Suppose we need the volume per atom of HfPbSO2 (P4/mmm) to be 15.6 Å³, to within 0.1 Å³. At which pressure does that happen? Calculations with PET-OMAD-S in UPET can tell us. You cannot pick any value you like here. Runs are possible at 0, 5, 10 and 15 GPa, and at no other settings.

The first calculation, at 10 GPa, gives 15.9 Å³. So far the value is too high. Since pressure lowers the volume per atom, the next setting should lie on the side this points to, so we try 15 GPa. It gives 15.4 Å³. No setting gives a result within the tolerance. The two neighbours 10 GPa and 15 GPa have results on either side of the target of 15.6 Å³, and 15 GPa is the closer of them with 15.4 Å³. A straight line between the two results would meet the target at about 13.0 GPa.